Determination of the biaxial strain in the (001) plane at which Ba2LaTaO6 (C2/m) attains a specified minimum optical phonon frequency

The task is to find the biaxial strain in the (001) plane at which Ba2LaTaO6 (C2/m) has a minimum optical phonon frequency of 86.01 cm⁻¹, to within 2.00 cm⁻¹. The answer is sought through PBEsol calculations in the unnamed plane-wave code. Results can be obtained at -3, -2, -1 and 0 % and at no other setting.

Starting at 0 %, one obtains 64.80 cm⁻¹.

The search began at the end of the range. That first value was too low. So the remaining settings all lie on one side. Next comes −1 %, which gives 75.76 cm⁻¹.

A straight line through the last two runs reaches the target at about −1.9 %. The nearest available setting, −2 %, gives 85.45 cm⁻¹.

The result meets the target within the tolerance, and the search stops here, after three runs.